# A crystal with a target effective hole mass among sheets that contain chlorine

The question is which of 9 sheets that contain chlorine has an effective hole mass within 0.1 mₑ of 1.3 mₑ. Calculations with r2SCAN+D3(BJ) in VASP are made for one candidate after another.

The candidates are listed below together with their minimum direct gap. Each value is taken from earlier calculations.

```
candidate           form  minimum direct gap (eV)
BiTeCl          3 layers                     0.60
CdCl2           3 layers                     4.37
ZnCdBr2Cl2  single layer                     4.31
ZrNCl           2 layers                     2.46
GaTeCl      single layer                     2.89
AlCl3           4 layers                     6.04
BiClO           2 layers                     3.68
MgCl2           4 layers                     6.67
YCl3        single layer                     5.59
```

Earlier results for sheets that contain chlorine show that those with a larger minimum direct gap mostly have a larger effective hole mass. This guides the choice of candidates.

Beginning with GaTeCl, the calculated effective hole mass is 0.3 mₑ. A result that is too low calls for a larger minimum direct gap. The candidate BiClO has 3.68 eV. It yields 0.7 mₑ. A straight line through the last two points indicates a minimum direct gap of about 4.87 eV, and CdCl2, whose minimum direct gap of 4.37 eV is the nearest among the rest, returns 1.3 mₑ. The target was 1.3 mₑ, and this result lies within the tolerance. This crystal is therefore the one that was sought.